### Identifying a crystal with a target minimum direct gap among crystals that contain sulfur

We sought, among 11 crystals that contain sulfur, a crystal with a minimum direct gap of 1.27 eV to within 0.10 eV. Candidates were calculated one after another with PBEsol+D3(BJ) using SIESTA. The mean atomic mass of each candidate is already known and is listed below.

| candidate | structure | mean atomic mass (u) |
|---|---|---|
| In2SeS | Cm | 85.17 |
| Zn5Te2S3 | I-4m2 | 67.83 |
| KBiS2 | R-3m | 78.05 |
| In4TeSe2S | Pm | 97.11 |
| Mg2TeS | P6_3mc | 52.07 |
| In4Se3S | P3m1 | 91.03 |
| Li4SO | P-43m | 12.64 |
| MgS | P3m1 | 28.18 |
| Zn3HgSe2S2 | Pmm2 | 77.35 |
| Zn3Pb3Te5S | P3m1 | 123.98 |
| SnS2 | I-42d | 60.94 |

Earlier results for crystals that contain sulfur show that those with a higher mean atomic mass mostly have a smaller minimum direct gap. This trend was used to guide the choice among the candidates.

The search started with Li4SO, whose minimum direct gap comes out as 2.98 eV. Since the result is too high, Zn5Te2S3, whose mean atomic mass is higher at 67.83 u, was calculated next, giving 1.26 eV. This agrees with the target of 1.27 eV within the tolerance, so this crystal is the one sought, identified after two runs.